## Finding the share of O replaced by N that gives VO (rock salt) a chosen density of states near the Fermi level

I want to find the share of O replaced by N at which VO (rock salt) has a density of states near the Fermi level of 0.840 states/eV per atom, within 0.020 states/eV per atom. For this I use LDA in the unnamed plane-wave code. The runs I have available cover 0, 50, 75 and 100 % and nothing in between.

Starting at 0 %, I find 1.130 states/eV per atom. My first run used a setting at one end of the range, and the value came out too high. That leaves settings on one side only, so I try 75 % next, which gives 0.835 states/eV per atom. That meets the target 0.840 states/eV per atom within the tolerance, and I stop.